# Tuning the minimum optical phonon frequency of ZrZn2 (cubic Laves) by varying the pressure

For ZrZn2 (cubic Laves), which pressure gives a minimum optical phonon frequency of 115 cm⁻¹, to within 1 cm⁻¹? Calculations with MACE-MPA-0, run in MACE, will tell us. The runs are restricted to 0, 2.5, 5 and 7.5 GPa, and no other settings can be used.

We start at 0 GPa, which gives 93 cm⁻¹. At the extreme setting the value is too low. With no setting further out to try, the search has to continue on the opposite side, and 2.5 GPa is the next candidate. Its result is 101 cm⁻¹. A straight line through the last two runs reaches the target at about 6.9 GPa. The nearest available setting is 7.5 GPa, which gives 115 cm⁻¹. This is within the tolerance, so the search stops here.